This exercise finds the pressure giving Zn3P2 (Ia-3) a band gap of 0.18 eV, within 0.01 eV. All runs are PBEsol calculations in SIESTA 5.4.2. The geometries used here come from earlier relaxations with r2SCAN. Only the settings 0, 5, 10 and 15 GPa are available for runs.

Starting at 0 GPa gives 0.41 eV. The first result, taken at an end of the range, was too high. This leaves only one direction open. Running with 5 GPa gives 0.32 eV. A straight line through the last two points hits the target at about 12.8 GPa. At 15 GPa, the closest available, we obtain 0.19 eV. This meets the target of 0.18 eV within the tolerance, and the search stops.

For reference, the runs described so far appear below in the order they were made.

| pressure (GPa) | band gap (eV) |
|---|---|
| 0 | 0.41 |
| 5 | 0.32 |
| 15 | 0.19 |